The aim is to find, among 10 crystals that contain selenium, one with a transverse speed of sound of 2.702 km/s, within 0.050 km/s. Candidates are calculated one by one with Stillinger-Weber in LAMMPS.

For each candidate, the volume per atom from earlier calculations is as follows:

| candidate | volume per atom (Å³) |
|---|---|
| Zn6Te2Se3S (C2) | 24.22 |
| Cd7Se2S5 (I-4m2) | 25.63 |
| Zn4TeSeS2 (Pm) | 22.90 |
| Zn3HgSe4 (P-43m) | 23.98 |
| HgCdSe2 (P-4m2) | 27.91 |
| Cd2HgSe2S (Imm2) | 26.82 |
| Zn3Hg3Te5Se (P3m1) | 29.85 |
| Zn3Hg3Te2Se3S (P31m) | 26.66 |
| Hg4Se3S (Pm) | 27.34 |
| Hg4TeSeS2 (Amm2) | 27.81 |

The choice draws on earlier results for crystals that contain selenium: there, a larger volume per atom usually comes with a lower transverse speed of sound.

The search starts with Zn3Hg3Te2Se3S, which gives 1.853 km/s. A smaller volume per atom should raise the result, so Zn4TeSeS2 (22.90 Å³) follows and gives 2.719 km/s. This crystal fits the target, and no further candidates are needed.